Here the strain along [001] under uniaxial stress is varied until the density of TiNiSi (half-Heusler) lies within 0.005 g/cm³ of 5.097 g/cm³. Every run uses PET-OMat-S and the program UPET. It should be borne in mind that the computations are limited to -1.2, 0, +1.2 and +2.4 %.

At 0 % the calculation gives 5.156 g/cm³. As the current value is too high and stretching a crystal usually lowers its density, the search moves to +1.2 %. This gives 5.125 g/cm³. The straight line through the last pair of points crosses the target at about +2.3 %, so the next run is at +2.4 %, the nearest setting. It yields 5.094 g/cm³. We are within the tolerance, so the search is complete.

Collecting the runs together in the order in which they were made gives the following table.

```
strain (%)  density (g/cm³)
0                     5.156
1.2                   5.125
2.4                   5.094
```